# Finding the pressure that gives SnPbB12 (P4/mmm) its wanted lattice parameter c

The aim is to find the pressure at which SnPbB12 (P4/mmm) attains a lattice parameter c of 8.3169 Å, to within 0.0100 Å. Calculations with PBE in VASP provide the answer. Runs are available at 0, 3, 6 and 12 GPa and at no other settings.

The search starts at 0 GPa, where the result is 8.4221 Å.

The current result is too high, and pressure usually shortens the lattice parameters. The next run therefore uses 6 GPa and yields 8.3188 Å. With this result inside the tolerance, the search concludes.